The task is to find the pressure at which the Poisson's ratio of SiC (zinc blende) reaches 0.1868, to within 0.0010. Calculations with PET-OMAD-S in UPET are used to answer it. The settings that can be calculated are 0, 2, 4 and 8 GPa. Values in between cannot be run.

At 4 GPa the result is 0.1930.

That is too high. To establish the direction, a second run at 0 GPa was made, giving 0.1794.

A straight line through the last two runs reaches the target at about 2.2 GPa. The nearest available setting is 2 GPa, which gives 0.1863.

The result is within tolerance of the target of 0.1868, and the search closes here.